**What share of Sn replaced by Ge gives Sn2Bi2O7 (Fd-3m) the wanted volume per atom**

I search for the share of Sn replaced by Ge that gives Sn2Bi2O7 (Fd-3m) a volume per atom of 14.09 Å³ (tolerance 0.09 Å³), calculating with PBE in VASP. I can only run the calculations at 0, 25, 50, 75 and 100 %.

First run at 75 %: 12.80 Å³. Too low, and the direction is unknown after one run. Second run at 100 %: 12.38 Å³. The value moved away from the target, so I switch to the other side, 50 %, and get 13.23 Å³. Still short of the target in the same direction, so next is 0 %. Result: 14.12 Å³. That is inside the tolerance, and I need no further runs.